Calculations (PET-OMat-S, UPET) are used to find at which pressure the maximum zone-centre phonon frequency without LO shift of MgB2 (P6/mmm) equals 700.92 cm⁻¹, to within 3.00 cm⁻¹. Runs are possible only at the following settings: 0, 5, 10 and 20 GPa.

Run 1, at 0 GPa: 686.53 cm⁻¹. 10 GPa was chosen next, because the first run, made at one end of the range, had given a value that was too low and left settings on only one side. It gave 720.40 cm⁻¹. The last two runs, joined by a straight line, put the target near 4.2 GPa. At 5 GPa, the nearest available setting, 700.14 cm⁻¹ is obtained. The result lies within the tolerance of the target, so the search was ended after three runs.